Which of 8 crystals of space group Imma has a longitudinal speed of sound of 4.702 km/s, within 0.100 km/s? To answer this, we calculated the longitudinal speed of sound of the candidates one at a time, with SevenNet-0 in SevenNet.

Earlier calculations have already given the mean nearest-neighbour distance for every candidate, and these values are collected in the following table.

| candidate | mean nearest-neighbour distance (Å) |
|---|---|
| BaPdS2 | 2.62 |
| Sn2BiSbO7 | 2.15 |
| MoSnS4 | 2.47 |
| Ba2ZrHfSO5 | 2.30 |
| BaPbO3 | 2.31 |
| YAlO3 | 1.98 |
| TaNbC2 | 2.24 |
| LiCuPt | 2.61 |

Earlier results for crystals of space group Imma show that those with a larger mean nearest-neighbour distance mostly have a lower longitudinal speed of sound, and this was used to guide the choice of candidates.

1. A first calculation, for BaPbO3, yielded a longitudinal speed of sound of 4.085 km/s.
2. With the value below the target, we moved to TaNbC2, whose mean nearest-neighbour distance of 2.24 Å is smaller, and found 6.660 km/s.
3. A straight line through the last two results puts the target at a mean nearest-neighbour distance of about 2.29 Å. Of the remaining candidates, Ba2ZrHfSO5 comes nearest with 2.30 Å, and it gave 6.044 km/s.

Taken together, the results so far and the rule that guided the search place the wanted crystal at a mean nearest-neighbour distance between 2.30 Å and 2.31 Å, yet none of the untried candidates falls in that range, so the search ends here without a match. The closest result was that of BaPbO3, at 4.085 km/s.